# Dependence of the mean nearest-neighbour distance of MoSi2 (I4/mmm) on shear strain between [110] and [001]

The task is to locate the shear strain between [110] and [001] for which the mean nearest-neighbour distance of MoSi2 (I4/mmm) equals 2.5604 Å, with a tolerance of 0.0010 Å. All runs use HSE06 in the unnamed plane-wave code. Because the runs were restricted to 0, +1.8, +3.6 and +5.4 %, intermediate settings are not considered here.

The first run, at 0 %, gives 2.5690 Å. Because the opening run at the extreme end of the range already produced a value above the target, the search could move in one direction only. At +1.8 % the result was 2.5631 Å. Although the last step went the right way, it fell short, so the next run is made further on at +3.6 %. It yields 2.5572 Å. The target 2.5604 Å falls between the results for +1.8 % and +3.6 %, which are adjacent settings. Both miss the tolerance. Closest: +1.8 %, at 2.5631 Å. A straight line between the two results crosses the target near +2.6 %.

Listed in the table that follows are all of the runs discussed above, from first to last.

```
strain (%)  mean nearest-neighbour distance (Å)
0                                        2.5690
1.8                                      2.5631
3.6                                      2.5572
```